Among 11 crystals that contain germanium, the search is for a crystal with a volume per atom of 21.8 Å³, allowing 0.5 Å³. Each candidate's volume per atom is computed in turn with PBEsol in Quantum ESPRESSO. For each candidate, the mean atomic mass is available in advance, as shown here.

```
candidate          mean atomic mass (u)
Ni3PdGe4 (Pm)                        72
TiGeO4 (P2_1/c)                      31
Ni3PtGe4 (Pm)                        83
Cu2GeSnO6 (R3)                       41
W2MoSi3Ge3 (C2)                      85
Hf3Ge2 (P4/mbm)                     136
Ni3Pd3Si2Ge (P-6)                    69
ZrTiGe2 (Pmmn)                       71
Cs2GePbO4 (C2)                       76
Hf2GeSn (R3m)                       137
GeBiSbSe4 (I-4m2)                   103
```

Among crystals that contain germanium, previous calculations indicate that a higher mean atomic mass usually goes with a larger volume per atom. This trend informs which candidate to examine next.

The search starts with W2MoSi3Ge3, which gives 14.1 Å³. Too low, then. Moving to a higher mean atomic mass leads to Hf3Ge2 (136 u), for which the calculation returns 18.3 Å³. With the value below the target, Hf2GeSn is chosen for its higher mean atomic mass of 137 u. Its result is 21.5 Å³. With this value close to 21.8 Å³, the search has found its crystal after three runs.